For TiTaNb2N4 (P4/mmm), I look for the pressure that brings the lattice parameter a to 3.1010 Å, with a tolerance of 0.0010 Å. Each run is a PBE calculation in CP2K 2026.2. I can only run the calculation at the following settings: 0, 1.5, 3, 4.5 and 6 GPa.

I begin at 0 GPa, which gives 3.1065 Å. My result is too high at this point. Since pressure usually shortens the lattice parameters, the next setting should be 3 GPa. It gives 3.0965 Å.

From the last two runs, a straight line suggests about 1.6 GPa. I take 1.5 GPa, the nearest available setting, which gives 3.1014 Å. That is close enough to the target of 3.1010 Å, and I stop after three runs.